We want the transverse strain of Zn2Cd5HgSe8 (P3m1) to come to 0.6 %, give or take 0.1 %, and we look for the strain along [0001] under uniaxial stress that does this. Each run is a PBE calculation in VASP. The available settings are -2, -1, +1 and +2 %, and no others can be used for a run.

The starting run at +2 % comes out at −0.6 %. The value so far is too low. Since a crystal that is stretched in one direction usually shrinks across it, the next run uses +1 %, which gives −0.3 %. The linear estimate from the two latest results is about −2.0 %. The closest setting to that is −2 %, which gives 0.6 %. Since this lies within the tolerance, we stop here.